A search of crystals of space group Fmm2 for a target density

Here we search 11 crystals of space group Fmm2 for one with a density of 7.5 g/cm³, accepting a deviation of 0.1 g/cm³. The calculations, made one candidate at a time, use PBEsol in VASP 6.6.1.

The table below gives the mean atomic mass of each candidate, which is known in advance.

\begin{tabular}{lr}
\hline
candidate & mean atomic mass (u) \\
\hline
In3Au12Sb & 176.87 \\
Pb2Se3S & 113.90 \\
Cs2SnBr3Cl3 & 81.18 \\
In2Ag2TeSe3 & 101.24 \\
Si3SnO8 & 27.58 \\
Ga2In2Sb3P & 95.67 \\
Cs2Pb2Br5Cl & 111.52 \\
AlGaAsP & 50.65 \\
Si2GeSn & 61.88 \\
TiZnCu2Se2S2 & 57.80 \\
Cs2Au2Br3Cl3 & 100.58 \\
\hline
\end{tabular}

It helps to know a trend seen in earlier results for crystals of space group Fmm2: a higher mean atomic mass usually comes with a higher density. We rely on this trend when picking candidates.

For the first run we choose Cs2SnBr3Cl3, and obtain 4.1 g/cm³. Since the value is too low, the next candidate should have a higher mean atomic mass. We take Pb2Se3S (113.90 u) and find 7.5 g/cm³. This is the crystal we were looking for, and the search ends here after two runs.